### Searching crystals of space group P3m1 for a wanted minimum optical phonon frequency

Among 14 crystals of space group P3m1, we want one whose minimum optical phonon frequency is 75.09 cm⁻¹, within 4.00 cm⁻¹. The minimum optical phonon frequency comes from MACE-MPA-0 calculations in MACE, one crystal at a time.

The table below shows the bulk modulus for each candidate. These values come from earlier calculations.

```json
[
  {"candidate": "Nb2WCN2", "bulk modulus (GPa)": 352},
  {"candidate": "Hf2TiC2N", "bulk modulus (GPa)": 266},
  {"candidate": "HfTiVN3", "bulk modulus (GPa)": 245},
  {"candidate": "AlGa2SbAs2N2", "bulk modulus (GPa)": 61},
  {"candidate": "FeMoBiP", "bulk modulus (GPa)": 107},
  {"candidate": "Mg3HgTe2S2", "bulk modulus (GPa)": 40},
  {"candidate": "CoNi2Ru", "bulk modulus (GPa)": 208},
  {"candidate": "InNiAg", "bulk modulus (GPa)": 102},
  {"candidate": "Be3HgSeS3", "bulk modulus (GPa)": 74},
  {"candidate": "ZrNbSi", "bulk modulus (GPa)": 100},
  {"candidate": "V3Al2MoN2", "bulk modulus (GPa)": 211},
  {"candidate": "Sc2AlGaP4", "bulk modulus (GPa)": 67},
  {"candidate": "Zn2HgS3", "bulk modulus (GPa)": 60},
  {"candidate": "Zn5Hg3S8", "bulk modulus (GPa)": 60}
]
```

For crystals of space group P3m1, earlier results show that a higher bulk modulus mostly goes with a higher minimum optical phonon frequency. We use this to pick the next candidate.

The search begins with HfTiVN3, which gives 107.51 cm⁻¹. The result is too high, so we go to a lower bulk modulus. The next candidate is CoNi2Ru (bulk modulus 208 GPa). We get 105.21 cm⁻¹. The value is above the target. So the next crystal should have a lower bulk modulus. InNiAg has 102 GPa, and it gives 71.54 cm⁻¹. This value is close enough to 75.09 cm⁻¹. We have found our crystal.